We ask at which biaxial strain in the (110) plane the volume per atom of CdCu2GeSe4 (I-42m) reaches 22.544 Å³, within 0.040 Å³, and answer with PBEsol calculations in GPAW 26.7.0. Runs are available at -1.5, -0.75, 0, +0.75 and +1.5 % and at no other setting.

The search begins at 0 %, which gives 22.715 Å³.

It is known that stretching a crystal usually gives it more volume. As the present result is too high, the search continues with -0.75 % and finds 22.528 Å³. The value is close enough to the target, so the search concludes after two runs.